### Matching a target mean nearest-neighbour distance among crystals with the wurtzite structure

Question: which of 14 crystals with the wurtzite structure reaches a mean nearest-neighbour distance of 2.674 Å, within 0.030 Å? Candidates are taken one by one and calculated with MACE-MPA-0 in MACE 0.3.16. For every candidate the mean atomic mass is known in advance. It is given in the table below.

\begin{tabular}{lr}
\hline
candidate & mean atomic mass (u) \\
\hline
WAs & 129 \\
GaAs & 72 \\
BiP & 120 \\
GaP & 50 \\
InBi & 162 \\
CdS & 72 \\
GaSb & 96 \\
BeO & 13 \\
SiC & 20 \\
HgS & 116 \\
BeS & 21 \\
NbN & 53 \\
ZnTe & 96 \\
GaN & 42 \\
\hline
\end{tabular}

For crystals with the wurtzite structure, earlier results suggest that mean atomic mass and mean nearest-neighbour distance rise together: a higher mean atomic mass usually means a larger mean nearest-neighbour distance. This is how the candidates are chosen.

First calculated: CdS, giving 2.574 Å. That is below the target, so the next candidate has a higher mean atomic mass: ZnTe, at 96 u. It gives 2.688 Å. This crystal is the one that was looked for, so the search stops here.